### A search over crystals that contain tantalum for a given minimum direct gap

We search 9 crystals that contain tantalum for one whose minimum direct gap equals 3.093 eV within 0.100 eV. Each candidate requires a calculation with rev-vdW-DF2, carried out in CP2K. Before the present calculations, all structures were relaxed with r2SCAN. Each candidate's mean atomic mass is available beforehand and is shown in the table.

| candidate | structure | mean atomic mass (u) |
|---|---|---|
| ScTaO4 | P2_1 | 48.3 |
| Sr2TaAlO6 | P4/mmm | 47.9 |
| TaN | I4_1md | 97.5 |
| NaTaN2 | R-3m | 58.0 |
| Ta3NbN4 | C2 | 86.5 |
| TaTlS3 | Pnma | 96.3 |
| SrCaTaGaO6 | I-4 | 47.4 |
| YTaO4 | I-4m2 | 55.6 |
| CsTaS3 | P6_3mc | 82.0 |

Since earlier results for crystals that contain tantalum show that a higher mean atomic mass mostly comes with a smaller minimum direct gap, the candidates are chosen with this in mind.

1. The first candidate is SrCaTaGaO6, and its minimum direct gap comes out as 4.288 eV.
2. The result exceeds the target. The next candidate therefore has a higher mean atomic mass: NaTaN2 (58.0 u), which gives 2.016 eV.
3. A linear estimate from the last two results suggests a mean atomic mass of about 53.0 u. The closest remaining candidate is YTaO4, at 55.6 u, which yields 3.125 eV.

The result falls within the tolerance, and the search among the crystals stops here after three runs.